The aim of this series of runs is to find the biaxial strain in the (010) plane at which the density of AlGa3AsPN2 (Cm) reaches 4.91 g/cm³, within 0.01 g/cm³. Each run is an LDA calculation in VASP 6.6.1. Because runs are possible only at -1.5, -0.75, 0, +0.75 and +1.5 %, any setting outside this list lies beyond what the data set can address.

The first run, at -0.75 %, gives 5.05 g/cm³. The value so far was too high, and since stretching a crystal usually lowers its density, the search moved to 0 %, which gave 5.01 g/cm³.

A straight line through the last two runs reaches the target at about +1.87 %. The nearest available setting is +1.5 %, and the run there gives 4.92 g/cm³. This meets the target of 4.91 g/cm³ within the tolerance, and the search stopped after three runs in total.